PbSe (rock salt): setting the band gap by means of the biaxial strain in the (001) plane

A search was made for the biaxial strain in the (001) plane at which the band gap of PbSe (rock salt) equals 0.78 eV to within 0.01 eV, using G0W0@PBE as implemented in VASP 6.6.1. The atomic positions and cell shapes had been optimized beforehand with PBE. Only the settings -1.6, -0.8, 0, +0.8 and +1.6 % can be examined, as the runs are restricted to these values.

Starting at -1.6 %, the calculation gives 0.68 eV.

With the first run placed at one end of the range of settings and its result too low, the remaining candidates all lay on one side, and the following run, at 0 %, gave 0.78 eV.

This lies within the tolerance, and the search ended there.